To find out which biaxial strain in the (001) plane brought the mean nearest-neighbour distance of Si3Ge3N8 (Cc) to 1.761 Å (within 0.001 Å), I did a series of calculations in the unnamed code with PBE. Runs were possible at -0.75, 0, +0.75 and +1.5 % and at no other settings.

My first run was at 0 %. It gave 1.766 Å.
The result so far was too high, and stretching a crystal usually moves its atoms apart. That pointed to -0.75 % as the next setting, which gave 1.761 Å.
With that run inside the tolerance, the search was complete after two runs.